I want to find which of the 13 crystals of space group P3m1 that contain selenium reaches a band gap of 0.7 eV, within 0.1 eV. To answer this I calculate one candidate at a time with LDA in FLEUR MaX-R8.1. The geometries come from an earlier relaxation with PBE.

I start from the mean atomic mass, which is available for all candidates:

\begin{tabular}{lr}
\hline
candidate & mean atomic mass (u) \\
\hline
MgCdSeS & 62 \\
Mg4Te3Se & 70 \\
CdHgSeS & 106 \\
BeCd3Te2Se2 & 95 \\
ZnCd3Te2Se2 & 102 \\
Zn2SeS & 60 \\
Zn2CdSe3 & 80 \\
MgZnSe2 & 62 \\
MgGeSe2 & 64 \\
Mg2Cd2TeSe3 & 80 \\
MgCd3Te2Se2 & 97 \\
Cd2SeS & 84 \\
Mg3Te2Se & 68 \\
\hline
\end{tabular}

Earlier results for crystals of space group P3m1 that contain selenium show that those with a higher mean atomic mass mostly have a smaller band gap. This relation guides the choice among the candidates.

I began with CdHgSeS. Its band gap comes out as 0.0 eV. That is too low, so the next candidate should have a lower mean atomic mass. I chose Cd2SeS, whose mean atomic mass is 84 u. It gives 0.4 eV. The straight line through the last two results meets the target near a mean atomic mass of 68 u, so I ran Mg3Te2Se, whose mean atomic mass of 68 u is the closest left. It gives 1.6 eV. The value lies above the target, which points to a higher mean atomic mass. The next candidate is Mg2Cd2TeSe3, with 80 u, and it yields 0.7 eV. That matches the target of 0.7 eV, and the search ends after four runs.